Using GPAW 26.7.0 with PBE, runs at several settings were made to find the biaxial strain in the (10-10) plane at which the mean nearest-neighbour distance of LiPd (WC type) is 2.6044 Å, within 0.0040 Å. Only the settings -1.5, 0, +1.5 and +3 % were available for the runs.

A first run was made at 0 % and gave 2.6420 Å. Physics gives a clear hint here: stretching a crystal usually moves its atoms apart. With the value too high, the next setting to try was −1.5 %, and it produced 2.6030 Å.

This meets the target of 2.6044 Å within the tolerance, which brought the search to an end. By interpolating between the runs, exactly 2.6044 Å would correspond to a setting of about −1.45 %.